At which pressure does the density of TiNi2RuSi8 (Cmmm) reach 5.05 g/cm³? We allow a tolerance of 0.02 g/cm³ and find the answer with PET-OMAD-S calculations in UPET. To answer this, we work with a short list of settings: 0, 4, 8, 12 and 16 GPa. No other settings can be used for the runs.

The first run, at 0 GPa, gives 4.83 g/cm³. At this point the result is too low. Here a basic fact helps us: pressure raises the density. Following it, we choose 4 GPa for the next run and obtain 4.95 g/cm³. A linear estimate from the last two runs puts the target at about 7.3 GPa. The nearest setting we can use is 8 GPa, which gives 5.06 g/cm³. Because this is within the tolerance, the search is finished after three runs.